This search asks which strain along [11-20] under uniaxial stress gives MgZnO2 (P3m1) a volume per atom of 11.87 Å³, to within 0.01 Å³. Each step is a PBEsol calculation in the unnamed code. Only the settings -3, -1.5, 0, +1.5 and +3 % are available for calculation.

A first calculation at 0 % yields 11.83 Å³. The current value is too low. It is known that stretching a crystal usually gives it more volume, so the search shifts to +1.5 % and finds 11.87 Å³. The value falls inside the tolerance around the target, which ends the search after two runs.